For MoGe2 (I4/mmm), the biaxial strain in the (001) plane is sought at which the Fermi velocity amounts to 3.921 ×10⁵ m/s, with a tolerance of 0.008 ×10⁵ m/s. Calculations with PBE in VASP serve to find it. The settings open to calculation are restricted to -0.5, 0, +0.5 and +1 %.

At 0 %, the first run yields 3.864 ×10⁵ m/s. The result lies below the target, and one run does not indicate the direction of change. A second run is therefore made at +0.5 %, giving 3.810 ×10⁵ m/s. A straight line drawn through the last two points meets the target at about -0.53 %. The next run is carried out at the nearest available setting, -0.5 %, with the result 3.921 ×10⁵ m/s. The tolerance is thereby met, and no further runs are needed.

All runs described in the preceding paragraphs are collected in the following table, in the order in which they were performed.

```json
[
  {"strain (%)": 0, "mean Fermi velocity (×10⁵ m/s)": 3.864},
  {"strain (%)": 0.5, "mean Fermi velocity (×10⁵ m/s)": 3.810},
  {"strain (%)": -0.5, "mean Fermi velocity (×10⁵ m/s)": 3.921}
]
```